We wish to determine the strain along [11-20] under uniaxial stress for which Bi2Te2S (R-3m) has a mean nearest-neighbour distance of 3.011 Å, allowing a tolerance of 0.001 Å. Each trial is a calculation with r2SCAN+rVV10, carried out in the unnamed code. The admissible settings for a run are -3, -2, -1 and 0 %. No other values can be treated.

Starting at −2 %, we obtain 3.005 Å. We know from physics that stretching a crystal usually moves its atoms apart. With the present value too low, the appropriate next setting is −1 %, and the calculation there gives 3.011 Å. This lies within the tolerance of the target, and the search ends here after two runs.